Which of 12 crystals of four elements has a formation energy of -2.5400 eV/atom, within 0.1000 eV/atom? The formation energy is calculated one candidate at a time with PBEsol in the unnamed plane-wave code.

The following table gives the mean nearest-neighbour distance of every candidate. The values come from earlier calculations.

\begin{tabular}{lr}
\hline
candidate & mean nearest-neighbour distance (Å) \\
\hline
AlGa3As3N (P3m1) & 2.26 \\
TiNbAl5W (P4/mmm) & 2.76 \\
HfTa2NbC4 (C2/m) & 2.22 \\
Zr2GeSnO8 (I-4) & 1.93 \\
ZrAlInNi2 (Cmmm) & 2.57 \\
YGaIn2O6 (P-6m2) & 2.08 \\
Na4CuPdF8 (P-1) & 2.03 \\
Cs4Sn4Br5Cl7 (Pm) & 2.88 \\
Co2PdRuSi8 (Pmmm) & 2.32 \\
Ba2VAlO6 (Pmm2) & 2.01 \\
CoNiCu4Ag2 (P4/nmm) & 2.58 \\
NiAuSn6Bi2 (C2) & 2.74 \\
\hline
\end{tabular}

Earlier data on crystals of four elements show a trend. A larger mean nearest-neighbour distance mostly comes with a higher formation energy. First candidate: AlGa3As3N. Result: -0.1633 eV/atom. The result exceeds the target. We move to Zr2GeSnO8, with a smaller mean nearest-neighbour distance of 1.93 Å, and get -2.6059 eV/atom. This crystal matches the target. No further candidates are needed.